## Strain along [1-100] under uniaxial stress needed for a given uniaxial stress in Sb2Te3 (R-3m)

For Sb2Te3 (R-3m), the strain along [1-100] under uniaxial stress is sought at which the uniaxial stress comes to 0.693 GPa (within 0.090 GPa). The runs use LDA in CP2K. Only the settings -1.6, -0.8, +0.8 and +1.6 % are available for runs.

At +0.8 % the first run gives 0.435 GPa.

The result so far is too low. As more stretching needs more tensile stress, the search moves to +1.6 %, which yields 0.879 GPa.

No setting meets the target. +0.8 % and +1.6 % are neighbours whose results bracket 0.693 GPa, but neither lies within the tolerance. The closer is +1.6 %, with 0.879 GPa. A straight line between the two reaches 0.693 GPa at about +1.26 %.